To find the biaxial strain in the (001) plane that gives Y2ScInN4 (Cm) a minimum optical phonon frequency of 115.2 cm⁻¹ within 1.0 cm⁻¹, I ran a series of PBEsol calculations with the unnamed plane-wave code. I could run the calculations only at the following settings: -2, -1, 0, +1 and +2 %.

The starting point was 0 %, where the value came out as 107.1 cm⁻¹. As the result was below the target and its direction of change was not yet known, I tried +1 % next and obtained 98.8 cm⁻¹. A linear estimate from the last two results puts the target near -1.0 %. I used the closest available setting, -1 %, which gave 114.7 cm⁻¹. Since this value lies within the tolerance, no further runs were needed, and the search took three runs in total.